**Adjusting biaxial strain in the (001) plane to set the maximum zone-centre phonon frequency without LO shift of ZnS (zinc blende)**

The question is at which biaxial strain in the (001) plane the maximum zone-centre phonon frequency without LO shift of ZnS (zinc blende) equals 288.3 cm⁻¹, to within 0.9 cm⁻¹. It is answered by PBEsol calculations carried out in VASP. Runs are available only at the following settings: -1.5, 0, +1.5 and +3 %.

The first run is made at 0 % and gives 280.5 cm⁻¹. The value is too low, and the direction of change is not yet known. A second run at +3 % gives 270.0 cm⁻¹. From a linear estimate the target lies at about -2.2 %. At -1.5 %, the nearest available setting, the value is 288.8 cm⁻¹. This value lies within the tolerance around the target of 288.3 cm⁻¹, so the search stops here.